### Crystals that contain magnesium: search for a crystal with the required elastic constant C12

The task was to find which of 9 crystals that contain magnesium has an elastic constant C12 of 107.66 GPa, within 3.00 GPa. The elastic constant C12 was calculated for one candidate at a time with PET-OMat-S+D3(BJ) in UPET.

The mean nearest-neighbour distance of each candidate was already known from earlier calculations and is listed below.

\begin{tabular}{lrr}
\hline
candidate & structure & mean nearest-neighbour distance (Å) \\
\hline
MgCdGe2P4 & I-4 & 2.3814 \\
MgZrN2 & R-3m & 2.2292 \\
MgSiP2 & I-42d & 2.3114 \\
MgSiN2 & P3m1 & 1.7841 \\
MgCd2Te2Se & P3m1 & 2.6969 \\
MgZnSe2 & P3m1 & 2.4806 \\
Mg3As2 & P-3m1 & 2.6488 \\
Mg5Te4Se & I-4 & 2.6753 \\
Mg5TeSe2S2 & R3m & 2.5150 \\
\hline
\end{tabular}

Among crystals that contain magnesium, earlier data showed mean nearest-neighbour distance and elastic constant C12 mostly moving in opposite directions: a larger mean nearest-neighbour distance usually meant a lower elastic constant C12. Candidates were picked accordingly.

A first calculation for Mg5TeSe2S2 returned 41.24 GPa. Since the value fell short of the target, MgZrN2 was chosen for its smaller mean nearest-neighbour distance of 2.2292 Å. The result was 99.53 GPa. The value was below the target. MgSiN2 followed, with a smaller mean nearest-neighbour distance of 1.7841 Å, and yielded 105.95 GPa. The result met the target of 107.66 GPa within the tolerance, so this was the crystal being sought.